The task is to find the strain along [111] under uniaxial stress at which SiGe (zinc blende) has a uniaxial stress of −2.90 GPa, within 0.30 GPa, using PET-OMAD-S in UPET. Calculations are available only at the following settings: -2, -1, +1 and +2 %.

The search begins at +1 %, with a result of 1.49 GPa.

Because more stretching needs more tensile stress and the value so far is too high, −1 % is the setting to try next. It gives −1.30 GPa.

A straight line through the two latest runs gives about −2.1 %. Rounded to the nearest setting, −2 %, the run yields −2.71 GPa.

The target of −2.90 GPa is thus met within the tolerance, and the search stops here.